For 13 crystals that contain lead, the maximum zone-centre phonon frequency without LO shift is calculated with SevenNet-l3i5 in SevenNet, candidate by candidate, until one reaches 737.7 cm⁻¹ within 20.0 cm⁻¹.

The following table lists the bulk modulus for each candidate, taken from earlier calculations.

```
candidate	structure	bulk modulus (GPa)
CsPbBrCl2	P4/mmm	19.43
GePb2S3	P-3m1	58.00
ZrHfPb2O6	R3m	118.94
SiGe2Pb	P-4m2	64.43
Ba2GePbO6	P4/mmm	109.09
Sc2SnPbO6	R-3	114.18
Si4PbC5	I-4	179.94
NbSi2Ge4Pb	Pm	58.87
Ti2SnPbO6	R-3	78.75
MgBePb2As4	I-4	50.46
CaFe2PbO6	P4/mmm	114.99
ScTaPb2S6	C2/m	66.05
CdPtPb	P4/nmm	71.93
```

The choice of candidate follows a trend from earlier results for crystals that contain lead: where the bulk modulus is higher, the maximum zone-centre phonon frequency without LO shift is mostly higher as well. The search starts with Ti2SnPbO6, which gives 615.6 cm⁻¹. The result is too low, so the next candidate has a higher bulk modulus: Ba2GePbO6, with 109.09 GPa. It gives 607.5 cm⁻¹. The rule of thumb fails for Ba2GePbO6, whose result is further from the target. Other factors besides bulk modulus play a part, and the search continues. With the value too low, CaFe2PbO6 follows, with a higher bulk modulus of 114.99 GPa. It yields 503.4 cm⁻¹. Contrary to the rule of thumb, CaFe2PbO6 lies further from the target, which shows that bulk modulus alone does not decide. The search goes on. Since the value is below the target, a crystal with a higher bulk modulus is chosen next. This is Si4PbC5, at 179.94 GPa, and it gives 734.5 cm⁻¹. The result is close enough to the target, and the search stops at this crystal.